For Zr3HfS8 (I-42m), we look for the pressure at which the density equals 4.68 g/cm³ to within 0.01 g/cm³. Each run uses PBE in the unnamed code. The setting can take the values 0, 0.5, 1 and 1.5 GPa, and runs at intermediate settings are not possible.

The search begins at 0.5 GPa, which gives 4.71 g/cm³.
So far the result is too high. It is known that pressure raises the density. This points to 0 GPa as the next setting, which yields 4.68 g/cm³.
This is within the tolerance, so the search stops here.